Of 12 crystals of space group I-4m2 that contain phosphorus, one with a lattice thermal conductivity at 300 K of 25.7 W/(m K), within 1.0 W/(m K), is sought. Each candidate is calculated in turn with PET-MAD-S 1.6 in UPET 0.3.1. The mean atomic mass of each candidate is already known:

```
candidate	mean atomic mass (u)
Al2GaAsP2	43
Al3AsP2	36
Al2GaP3	36
Ga2InAsP2	65
Al3Ga2P5	38
Al2InP3	44
Al2BP3	26
Ga3AsP2	58
GaIn2AsP2	73
Ga3P2N	48
Al2GaAs2P	51
GaB2P3	31
```

The choice is guided by earlier results for crystals of space group I-4m2 that contain phosphorus, in which those with a higher mean atomic mass mostly have a lower lattice thermal conductivity at 300 K.

1. First candidate: Al2GaP3, with a lattice thermal conductivity at 300 K of 46.7 W/(m K).
2. Above the target, so the choice moves to a higher mean atomic mass. Al2GaAs2P (51 u) gives 35.5 W/(m K).
3. Linear estimate from the last two results: mean atomic mass about 64 u. Closest remaining candidate: Ga2InAsP2, at 65 u. Result: 30.0 W/(m K).
4. Too high, so a crystal with a higher mean atomic mass is next: GaIn2AsP2, with mean atomic mass 73 u. It gives 21.8 W/(m K).

Result: no crystal found. From the results so far and the rule that guided the search, the wanted crystal should have a mean atomic mass between 65 u and 73 u. No untried candidate lies in this interval. Closest result: GaIn2AsP2, with 21.8 W/(m K).